Among 10 crystals of space group Pmmm, a crystal with a mean nearest-neighbour distance of 2.789 Å (tolerance 0.030 Å) is sought. Each candidate is calculated separately with AM05 in VASP 6.6.1. Each candidate is listed with its mean atomic mass, which does not need to be calculated.

| candidate | mean atomic mass (u) |
|---|---|
| Hf4SiGeSn2O16 | 55 |
| CuPd3 | 96 |
| NbPtSi2 | 86 |
| Zn2NiCu | 63 |
| InCuAgPt | 120 |
| InCuAgRu | 97 |
| InNiCuAg | 86 |
| MnNiPdPt | 104 |
| Hf4Ti2SiGeO16 | 49 |
| Ni3Cu | 60 |

Among crystals of space group Pmmm, a higher mean atomic mass has mostly gone with a larger mean nearest-neighbour distance in earlier results. The next candidate is chosen on this basis.

1. Run 1, InCuAgRu: 2.712 Å.
2. Below target. Selecting a higher mean atomic mass: MnNiPdPt, mean atomic mass 104 u, result 2.630 Å.
3. The result for MnNiPdPt moved away from the target, contrary to the rule of thumb. Mean atomic mass therefore does not determine the outcome alone. The search continues. Since the value falls short of the target, the search moves to a higher mean atomic mass. InCuAgPt, at 120 u, gives 2.771 Å.

This crystal is the one sought, and the search ends.